At what strain along [110] under uniaxial stress does the uniaxial stress of Pa3Sb4 (I-43d) come to 0.64 GPa (within 0.10 GPa)? To find out, we ran PBEsol calculations in the unnamed code. Only a fixed set of settings is available for runs, namely -1, -0.5, +0.5 and +1 %.

The first result, at -1 %, is -1.23 GPa. So far the result is too low. The physics helps here: more stretching needs more tensile stress. Following that, we go to -0.5 %, which gives -0.61 GPa. The last two runs, joined by a straight line, point to about +0.51 %. So we take +0.5 %, the closest available setting, which gives 0.59 GPa. With 0.59 GPa at +0.5 %, we are within range of 0.64 GPa. The search needed three runs.